Which biaxial strain in the (001) plane gives CdSO4 (Pmn2_1) a maximum zone-centre phonon frequency without LO shift of 1108.4 cm⁻¹, within 2.0 cm⁻¹? Each run is a PBE calculation in the unnamed code. Calculations can be done at -1.5, 0, +1.5 and +3 % only.

Run 1 at 0 % yields 1095.5 cm⁻¹. Too low. One run does not show which way to go, so a second run is made at +3 %: 1076.0 cm⁻¹. The last two points put the target near -2.0 % on a straight line. Run at -1.5 %, the nearest available, gives 1107.1 cm⁻¹. This meets the target within the tolerance, and no further runs are needed.